I ask at which biaxial strain in the (100) plane the minimum optical phonon frequency of MoB (Cmcm) reaches 201.90 cm⁻¹, within 1.00 cm⁻¹, and answer this with HSE06 calculations in the unnamed code. Only the settings 0, +1.2, +2.4 and +3.6 % could be computed, so the answer has to be chosen from among them.

A first calculation at 0 % results in 205.51 cm⁻¹. I began at an extreme of the setting range and obtained a value above the target. That left settings on one side only, and I continued with +1.2 %, which yielded 202.52 cm⁻¹. This is close enough to 201.90 cm⁻¹ to meet the tolerance, and I stopped there.